Our target is a density of 4.73 g/cm³ for WS3 (ReO3 type), with a tolerance of 0.01 g/cm³. The setting we vary is the biaxial strain in the (111) plane, and each run uses PBEsol in GPAW. Only the settings -2.4, -1.2, 0, +1.2 and +2.4 % can be used for runs.

Our first setting is +2.4 %. The result is 4.57 g/cm³. The current value is too low. Since stretching a crystal usually lowers its density, the next setting has to lie on the side that corrects this, which is 0 %. It gives 4.64 g/cm³.

A linear estimate based on the last two runs points to about -3.1 %. At -2.4 %, the closest setting available, we obtain 4.73 g/cm³. Since this is close enough to 4.73 g/cm³, within the tolerance, no further runs are needed. The search took three runs in total.